For CS14 (R-3m), the pressure yielding a lattice parameter c of 11.87 Å to within 0.04 Å is sought. HSE06+D3 calculations with VASP are used for this purpose. Runs could be performed at 0, 0.5, 1 and 2 GPa only.

A value of 11.11 Å results from the initial calculation at 2 GPa. The current value was too low. Given that pressure usually shortens the lattice parameters, a run at 0.5 GPa was carried out, and 11.54 Å was found.

The last step went in the right direction but not far enough, so 0 GPa is tried next, giving 11.88 Å. The result falls within the tolerance, and the search was terminated at this point. By interpolating between the calculated points, a value of precisely 11.87 Å is expected near 0.015 GPa.